**Search among crystals of space group R-3m for a target formation energy**

Calculations with PBEsol in the unnamed plane-wave code are made for one candidate at a time to find which of 9 crystals of space group R-3m has a formation energy of −1.02 eV/atom to within 0.05 eV/atom.

Table of mean nearest-neighbour distances for all candidates, taken from earlier calculations:

| candidate | mean nearest-neighbour distance (Å) |
|---|---|
| YHfC2 | 2.36 |
| Rb4PdPt | 3.37 |
| CsCrS2 | 2.66 |
| HfW4C5 | 2.18 |
| Zr4TiO10 | 2.14 |
| Zr2Hf2TiSe10 | 2.64 |
| MgTi | 2.88 |
| TiV2C2 | 2.02 |
| CuW | 2.68 |

The choice of candidates follows a trend seen earlier for crystals of space group R-3m. Where the mean nearest-neighbour distance is larger, the formation energy is mostly higher as well. Run 1: CsCrS2, −0.90 eV/atom. Above target. The next candidate, Zr2Hf2TiSe10, has a smaller mean nearest-neighbour distance of 2.64 Å and returns −1.00 eV/atom. That matches the target of −1.02 eV/atom, so this crystal is the one sought. The search is complete after two runs.